To find where the mean nearest-neighbour distance of Lu2Ge2O5 (P-3m1) equals 2.2221 Å within 0.0020 Å, we vary the pressure and calculate each setting with PBEsol in SIESTA. We compute this quantity only at 0, 3, 6, 9 and 12 GPa.

At 0 GPa, the calculation yields 2.2596 Å.

With the current value too high, we turn to 3 GPa, because pressure usually brings the atoms closer together. This run yields 2.2459 Å.

A straight line through the last two runs reaches the target at about 8.2 GPa. The nearest available setting, 9 GPa, gives 2.2221 Å.

The result meets the tolerance, and no further runs are needed.